**Selection by bulk modulus among crystals that contain magnesium**

Target: a bulk modulus of 27 GPa within 1 GPa, among 12 crystals that contain magnesium. Each candidate is calculated in turn with PET-MAD-S 1.6 in UPET.

For each candidate, the formation energy from earlier calculations is as follows.

```
candidate                  formation energy (eV/atom)
Mg2SnPb2S5 (R3m)                                -1.00
Mg4AlIn3 (R-3m)                                 -0.07
MgPb3Se4 (R-3m)                                 -0.85
Mg5Cd3S8 (Cmm2)                                 -1.36
BaYMg4 (P-6m2)                                  -0.08
Mg3Hg3Te4Se2 (P3m1)                             -0.73
MgAgF3 (cubic perovskite)                       -2.78
Mg3Zn3Cd4Hg2S12 (P31m)                          -0.97
Mg2Cd2HgSe5 (R3m)                               -0.94
Mg4TeSe2S (P3m1)                                -1.40
CaMgZn2Sn2Se8 (C2)                              -0.89
Mg6AlB3S12 (Pm)                                 -1.22
```

Among crystals that contain magnesium, those with a higher formation energy have mostly had a lower bulk modulus in earlier results, and the choice of candidates follows this. Mg4TeSe2S comes first and gives 46 GPa. The result is too high, so Mg3Hg3Te4Se2 follows, with a higher formation energy of -0.73 eV/atom. It yields 41 GPa. Too high. Next is BaYMg4, whose formation energy is higher at -0.08 eV/atom, giving 27 GPa. The value falls inside the tolerance, so the search stops with this crystal.